Goal: find the pressure at which the band gap of KF (rock salt) reaches 7.85 eV, within 0.06 eV. Calculations with r2SCAN in GPAW 26.7.0 are used to answer this. Of all possible settings, only 0, 4, 8 and 12 GPa can be used in a run.

Starting point 0 GPa yields 6.93 eV. Undershoot on run one, taken at the limit of the settings. Moving inward to 4 GPa, the value is 7.42 eV. Fitting a straight line to the last pair of runs points to about 7.5 GPa. At 8 GPa, the nearest setting on offer, the result is 7.84 eV. Close enough to 7.85 eV. Done after three runs.